**Which pressure yields the wanted band gap in BaO (rock salt)**

The goal is the pressure at which BaO (rock salt) has a band gap of 1.63 eV, to within 0.02 eV. Each run uses PBEsol in VASP 6.6.1. Only 0, 2, 4 and 8 GPa are open to calculation.

A first calculation at 0 GPa gives 1.83 eV.

The value from the first run is too high. That run used an extreme setting, so every remaining setting lies on one side. We try 2 GPa next and get 1.74 eV.

A straight line through the last two results points to 4.4 GPa. The nearest setting we can use is 4 GPa. It gives 1.64 eV.

Close enough to the target of 1.63 eV. The search ends after three runs.

The runs, in the order they were carried out, are collected here.

| pressure (GPa) | band gap (eV) |
|---|---|
| 0 | 1.83 |
| 2 | 1.74 |
| 4 | 1.64 |